This search looks for a crystal among 16 crystals of three elements whose minimum direct gap comes to 4.645 eV, to within 0.100 eV. Each is calculated in turn with r2SCAN in the unnamed plane-wave code. Before this step, each structure was relaxed with PBE. Mean atomic mass, already available, per candidate:

```
candidate,mean atomic mass (u)
Mg4CdO5 (R-3m),29
HfGe5N8 (Pm),47
OsAsP (Pmn2_1),99
LiAgF2 (R-3m),38
Li6BiSb (P-6m2),47
Si3Ge3N8 (Imm2),30
CdHgS2 (Cm),94
CuAg3Br4 (R-3m),88
Si4GeC5 (R3m),25
Ga3InO6 (Cm),42
SrZrO3 (I4/mcm),45
Zr3Si3N8 (Imm2),34
ZrWO5 (Pmm2),51
Cd3HgO4 (C2/m),75
LiAuO (Fddd),73
Si5GeN8 (Pm),23
```

Guide for the selection: in earlier results for crystals of three elements, mean atomic masses and minimum direct gaps mostly move in opposite directions. Li6BiSb is run first and gives 1.791 eV. The result is below target, so Si5GeN8, with a lower mean atomic mass of 23 u, is next. It gives 4.601 eV. Match found after two runs: this is the crystal that was sought.